Using SIESTA with RPBE, we search for the strain along [1-100] under uniaxial stress at which the band gap of AlIn5AsP5 (P3m1) equals 0.75 eV to within 0.01 eV. The crystal structures were not relaxed with the same method. That step had already been done with PBEsol. Keep in mind that runs are possible at 0, +0.8, +1.6 and +2.4 % and at no other settings.

Our starting point is 0 %. There the result is 0.77 eV.
Too high at the first, end-of-range setting. That leaves settings on one side only. The next, +1.6 %, gives 0.68 eV.
With the target between the results at 0 % and +1.6 %, the next setting is +0.8 %, which lies between them. There the value is 0.72 eV.
Between 0 % and +0.8 % there is no further setting to try, and the target of 0.75 eV sits between their results without either one being close enough. We therefore report 0 %, whose result of 0.77 eV is the closer one. If the value changed linearly between the two, the target would be reached at about +0.32 %.

The table below lists all the runs described above, in the order in which they were carried out.

| strain (%) | band gap (eV) |
|---|---|
| 0 | 0.77 |
| 1.6 | 0.68 |
| 0.8 | 0.72 |